The question for this entry: at which pressure does the mean nearest-neighbour distance of Cd4Te2SeS (Pm) reach 2.639 Å, within 0.002 Å? We answer it with PBE calculations in VASP. Runs are possible only at 0, 0.5, 1, 1.5 and 2 GPa.

Our first setting is 1 GPa. It gives 2.657 Å.

The current result is too high. It helps to recall that pressure usually brings the atoms closer together. Following that, we moved to 2 GPa, with a result of 2.639 Å. This is within the tolerance, and the search is complete after two runs.